The biaxial strain in the (0001) plane that gives ZrSnSe4 (P-3m1) a chosen minimum direct gap

At which biaxial strain in the (0001) plane does ZrSnSe4 (P-3m1) have a minimum direct gap of 0.984 eV, to within 0.005 eV? We address this with PBE calculations in FLEUR. Before these calculations, all structures had been relaxed with r2SCAN+D3(BJ). The set of possible settings was limited to -1, 0, +1 and +2 %.

A first calculation at +2 % returns 1.034 eV. Since the first setting lies at one end of the range, a result that is too high leaves only one side open. The search moves to 0 %. This run gives 0.983 eV. This value meets the target of 0.984 eV within the tolerance. The search is complete.